For SiO2 (I-4m2), the biaxial strain in the (100) plane is varied until the mean nearest-neighbour distance comes within 0.0005 Å of 1.6175 Å, with each setting calculated in VASP at the PBEsol level. Runs are possible at the following settings only: -1.5, -0.75, 0, +0.75 and +1.5 %.

Starting at +0.75 %, the first result is 1.6248 Å. So far the result is too high. It is known that stretching a crystal usually moves its atoms apart. The search is therefore moved to -0.75 %, and 1.6198 Å is obtained.

A linear estimate places the target at about -1.44 %. Since -1.5 % is the nearest setting available, the next run is made there, with a result of 1.6175 Å. With this result inside the tolerance, the search is complete after three runs.